I want to find which of the 9 films that contain gallium reaches an ionisation energy of 5.6 eV, within 0.1 eV. To answer this I calculate one candidate at a time with PBE+D3(BJ) in CP2K. Structural relaxation was done separately, with PBEsol, before the calculations reported here. Earlier calculations give the band gap for each candidate, as follows.

```
candidate          crystal structure    film  band gap (eV)
InGaZnO4(11-20)                  R3m   8.3 Å          1.413
AlGaO3(11-20)                    R3c   7.3 Å          2.260
AlGa3In2N6(10-10)               P31m   4.9 Å          0.755
AlGa2P3(100)                   I-4m2   7.7 Å          1.260
ZnGaTlO4(11-20)                  R3m   5.1 Å          0.699
GaAuO3(010)                       Cc  12.5 Å          1.359
GaAlN2(100)                   Pmn2_1   4.7 Å          1.706
GaP(110)                 zinc blende   5.8 Å          0.364
GaInP2(110)                   Pmn2_1  10.7 Å          1.208
```

Among films that contain gallium, a larger band gap has mostly gone with a higher ionisation energy in earlier results, so I chose the next candidate on that basis.

The first candidate is GaP(110), with an ionisation energy of 5.4 eV. Since the result is below the target, I picked a crystal with a larger band gap: AlGa3In2N6(10-10), at 0.755 eV. It gives 5.1 eV. The result for AlGa3In2N6(10-10) moved away from the target, against the rule of thumb, so band gap is not the only factor. I continue the search. Since the result is below the target, I picked a crystal with a larger band gap: AlGa2P3(100), at 1.260 eV. It gives 5.5 eV. This crystal meets the criterion, so I stopped after three runs.